## Finding a crystal with a specified band gap among crystals of space group Cm

For 11 crystals of space group Cm, the aim is to find one with a band gap of 1.993 eV (tolerance 0.080 eV). The band gap was obtained one candidate at a time, using optB88-vdW in SIESTA. The structures used were not relaxed with the present method but had been relaxed earlier with PBEsol.

The mean atomic mass is already known for every candidate and is listed below.

```
candidate      mean atomic mass (u)
AlGaO3                        28.94
Al2Ga4SbAs5                   69.10
GaInSbP                       84.32
AlGaIn2O6                     42.23
Al3Ga2InAs5P                  61.73
Ge2Bi2Te3Se2                 122.66
Ga3In3Sb2AsP3                 80.42
Al6As5P                       47.29
Co2RhIr                      103.25
AlGa2As3                      65.20
TaNb5AsP5                     72.94
```

Earlier results for crystals of space group Cm indicate that those with a higher mean atomic mass mostly have a smaller band gap, and the choice was guided by this.

GaInSbP was calculated first and gives 0.000 eV. Too low a value is obtained, so the search moves to a lower mean atomic mass. AlGaIn2O6, at 42.23 u, gives 2.027 eV. The result lies within tolerance, so this is the crystal being searched for.